**Selection from crystals that contain selenium by effective hole mass**

The effective hole mass is calculated with r2SCAN in GPAW for one candidate at a time, until one of 13 crystals that contain selenium gives 0.26 mₑ within 0.06 mₑ. All structures had been relaxed with PBE before the values were calculated.

For each candidate, the band gap from previous calculations is shown in the table below.

| candidate | band gap (eV) |
|---|---|
| Mg3Se2S (P3m1) | 3.26 |
| Ge6SnTe6Se (Cm) | 0.52 |
| Al2SeS (Pmn2_1) | 2.06 |
| SnSe2 (I-42d) | 1.66 |
| Mg2ZnCdSe4 (P4mm) | 0.50 |
| Mn2Cd4Te3Se3 (Pm) | 0.59 |
| Ge4Se5S3 (C2) | 2.12 |
| CsKSe3 (Cmc2_1) | 1.02 |
| LiAsSe2 (Cc) | 0.81 |
| LiBiSe2 (P4mm) | 0.50 |
| ZnSe (P6_3mc) | 1.74 |
| LiPSe2 (Cc) | 1.05 |
| GeSe2 (I-42d) | 1.92 |

Among crystals that contain selenium, a larger band gap has mostly been found together with a larger effective hole mass in earlier calculations, and the search is guided accordingly.

First, Al2SeS is calculated. Its effective hole mass is 0.97 mₑ.

Too high. A smaller band gap is chosen next, that of LiPSe2 (1.05 eV), which yields 0.57 mₑ.

The result is too high. Mn2Cd4Te3Se3, whose band gap is smaller at 0.59 eV, follows and gives 0.24 mₑ.

The search among the crystals ends here, since this one fulfils the condition.